Searching crystals that contain nitrogen for a target maximum zone-centre phonon frequency without LO shift

Which of 14 crystals that contain nitrogen has a maximum zone-centre phonon frequency without LO shift of 1444.9 cm⁻¹, within 60.0 cm⁻¹? The maximum zone-centre phonon frequency without LO shift is calculated with PBEsol in VASP, one candidate at a time. From earlier calculations, the candidates have the following mean nearest-neighbour distances:

\begin{tabular}{lr}
\hline
candidate & mean nearest-neighbour distance (Å) \\
\hline
GeSn2N4 (R3m) & 2.02 \\
LuTiN2 (P4/mmm) & 2.22 \\
ZrTi3N2 (Amm2) & 2.10 \\
AlN (rock salt) & 2.02 \\
Sc5InN6 (P4/mmm) & 2.22 \\
YAlN2 (I4\_1/amd) & 2.04 \\
AlBSbN (Pmm2) & 1.89 \\
NaN3 (R-3m) & 1.51 \\
RbN2 (I4/mmm) & 1.73 \\
Sr2BBrN2 (R-3m) & 2.05 \\
GaSb5As2N4 (P31m) & 2.18 \\
ScAlN2 (P4/nmm) & 2.01 \\
InN (wurtzite) & 2.16 \\
ZnSiN2 (Pna2\_1) & 1.81 \\
\hline
\end{tabular}

For crystals that contain nitrogen, earlier results link mean nearest-neighbour distance and maximum zone-centre phonon frequency without LO shift: where the mean nearest-neighbour distance is larger, the maximum zone-centre phonon frequency without LO shift is mostly lower. This trend guides the choice.

First comes AlN, whose maximum zone-centre phonon frequency without LO shift is 466.3 cm⁻¹.

The value falls short of the target. A crystal with a smaller mean nearest-neighbour distance is next, NaN3 with 1.51 Å, and it gives 2250.7 cm⁻¹.

From a straight line through the two latest results, the target lies at a mean nearest-neighbour distance of roughly 1.74 Å. We take RbN2, with 1.73 Å, and obtain 1965.0 cm⁻¹.

Above the target: the next choice is AlBSbN, with a larger mean nearest-neighbour distance of 1.89 Å, giving 889.6 cm⁻¹.

Joining the last two results by a straight line gives a mean nearest-neighbour distance of about 1.81 Å. Among those left, ZnSiN2, at 1.81 Å, is nearest. Its result is 923.1 cm⁻¹.

Outcome of the search: no crystal found. The guiding rule, applied to the data collected, narrows the mean nearest-neighbour distance of the wanted crystal to the range from 1.73 Å to 1.81 Å. No candidate left untried has a mean nearest-neighbour distance inside it. Closest so far: RbN2, at 1965.0 cm⁻¹.